**Pressure needed for a chosen shear modulus in SiO2 (rutile)**

Goal: find the pressure that gives SiO2 (rutile) a shear modulus of 221.41 GPa, to within 0.80 GPa. Each run is a PBEsol calculation in VASP. The search is limited to 0, 4, 8 and 16 GPa. Runs at other settings are not possible.

A first calculation at 0 GPa returns 211.48 GPa.

The first run used an end setting and gave a value that was too low. Only settings on one side remain. The next is 4 GPa, which gives 216.72 GPa.

From the last two runs, a straight line hits the target at roughly 7.6 GPa. At 8 GPa, the closest setting, the result is 220.98 GPa.

This is within the tolerance, so the search ends.